Among 16 crystals that contain manganese, we look for one with a Fermi velocity of 5.2 ×10⁵ m/s ± 0.2 ×10⁵ m/s. Candidates are calculated one by one with r2SCAN in GPAW. The crystal structures were relaxed beforehand with PBEsol. Known beforehand is the mean atomic mass of every candidate:

```
candidate              mean atomic mass (u)
MnNiSb (half-Heusler)                 78.46
MnPt (CsCl type)                     125.01
MnAlCo2 (Heusler)                     49.95
MnCoNiGe (F-43m)                      61.30
MnCoSb (half-Heusler)                 78.54
MnCoNi2 (P3m1)                        57.81
MnNi2Si (Heusler)                     50.10
MnGaNi2 (Heusler)                     60.51
MnIrSb (half-Heusler)                122.97
Mn2CrSi (Heusler)                     47.49
MnO (rock salt)                       35.47
MnCoPt2 (P3m1)                       126.01
MnFeNi (P3m1)                         56.49
MnAlFe2 (Heusler)                     48.40
VMnBiAs (P3m1)                        97.45
MnGaCo2 (Heusler)                     60.63
```

The choice uses a trend from earlier results for crystals that contain manganese: where the mean atomic mass is higher, the Fermi velocity is mostly higher. MnAlFe2 is calculated first and gives 1.9 ×10⁵ m/s. The result is below the target. A higher mean atomic mass is needed, so VMnBiAs (97.45 u) comes next and gives 3.0 ×10⁵ m/s. Since the value is too low, the next candidate has a higher mean atomic mass: MnPt, with 125.01 u. Result: 7.6 ×10⁵ m/s. The value exceeds the target, so the choice moves to a lower mean atomic mass. MnIrSb (122.97 u) gives 5.2 ×10⁵ m/s. The search is over: this is the crystal sought. Total: four runs.